The question was at which pressure the change in volume per atom of Ti2AlAuO6 (P4/mmm) would reach −3.613 %, within 0.300 %, and we answered it with r2SCAN calculations in VASP 6.6.1. Only the settings 3, 6, 9 and 12 GPa are admissible for the calculations.

Our first try was at 12 GPa, which came out at −5.404 %.

That first run, at the outermost setting, gave a value that was too low. Nothing lay past it, so we went the other way to 6 GPa, and the result was −2.894 %.

The linear estimate from the last two runs put the target at about 7.7 GPa, so we went to 9 GPa, the nearest available setting. That gave −4.191 %.

We ran out of settings without a match. The neighbouring settings 6 GPa and 9 GPa bracketed −3.613 %, yet both results missed the tolerance. Of the two, 9 GPa came closest, at −4.191 %. Drawing a straight line between them put the target at roughly 7.7 GPa.

The table below lists every run described above, in the order they were made.

\begin{tabular}{lr}
\hline
pressure (GPa) & change in volume (\%) \\
\hline
12 & -5.404 \\
6 & -2.894 \\
9 & -4.191 \\
\hline
\end{tabular}